We look among 8 crystals that contain aluminium for one whose minimum direct gap equals 2.801 eV to within 0.100 eV. Each candidate in turn receives a PW91 calculation in GPAW. The crystal structures used here come from an earlier relaxation with PBEsol. We know the mean atomic mass of all candidates in advance, as the table below shows.

```
candidate  structure  mean atomic mass (u)
AlBiO4        P3_221                 49.99
AlSbO4        P3_221                 35.46
AlGaIn2O6      P-6m2                 42.23
AlIn2N3         Imm2                 49.77
Al2GaAs3        P3m1                 58.08
AlAsO4        P3_221                 27.65
ZrAl2PbO6       Imm2                 44.84
AlGaIn2S6      P-6m2                 51.87
```

The choice of the next candidate follows a trend seen in earlier results for crystals that contain aluminium: a higher mean atomic mass mostly comes with a smaller minimum direct gap.

We take AlIn2N3 first and obtain a minimum direct gap of 0.591 eV. Since the result falls short of the target, the next candidate has a lower mean atomic mass. We take AlSbO4 (35.46 u) and find 2.777 eV. This is the crystal the search looks for, and the search ends after two runs.